### Adjusting the pressure to set the density of AlB2P3 (Cmcm)

The search concerned AlB2P3 (Cmcm): at which pressure would its density be 2.898 g/cm³, within 0.040 g/cm³? It was carried out with rev-vdW-DF2 in VASP. No settings other than 0, 2, 4 and 8 GPa could be used for the runs.

Starting at 0 GPa, the calculation gave 2.248 g/cm³. The value obtained so far was too low. Since pressure raises the density, the next run used 4 GPa, which gave 2.925 g/cm³.

Since the value was within the tolerance, the search concluded, having required two runs in all. Interpolating between the runs, exactly 2.898 g/cm³ would have been reached at about 3.84 GPa.